## Screening crystals of space group P2/m for a target formation energy

Which of 11 crystals of space group P2/m reaches a formation energy of -0.9952 eV/atom, within 0.0700 eV/atom? To answer this, I computed the formation energy of one candidate at a time with SevenNet-0+D3(BJ) in SevenNet 0.13.0. From earlier calculations, I compiled the volume per atom of all candidates, as listed below.

```
candidate  volume per atom (Å³)
ZrHf2TiS8                 20.65
MgZnCl4                   21.95
NaMgHCl2                  17.41
CaCdH4O4                  10.32
HfPtSe4                   21.69
Bi4Te4SeS                 31.11
RbKBi2F8                  17.79
TaSbF8                    14.84
HfPtS4                    18.82
NaMgHI2                   24.42
Nb2O5                     14.26
```

The choice of candidates was guided by earlier results for crystals of space group P2/m, in which a larger volume per atom was mostly accompanied by a higher formation energy. I started the search with NaMgHCl2, whose formation energy came out as -1.4136 eV/atom. This is too low, so I turned to a crystal with a larger volume per atom: ZrHf2TiS8, whose volume per atom is 20.65 Å³. It gave -1.5844 eV/atom. The result for ZrHf2TiS8 moved away from the target, contrary to the rule of thumb, so the volume per atom is evidently not all that matters. I continued the search nonetheless. Since the result is below the target, the next candidate was NaMgHI2, with a larger volume per atom of 24.42 Å³. This gave -1.0111 eV/atom. The crystal thus meets the criterion, and the search was complete after three runs.